The transverse strain of LiI (rock salt) was calculated with ABINIT at the PBEsol level for several values of the strain along [001] under uniaxial stress, until a value of −0.25 % was reached within 0.05 %. Only the settings -2, -1, +1 and +2 % could be sampled in the calculations.

A first run at −1 % gave 0.24 %.

The value obtained so far was too high. Since a crystal that is stretched in one direction usually shrinks across it, the search moved to +1 %, which gave −0.22 %. This is within the tolerance, and the search was therefore ended.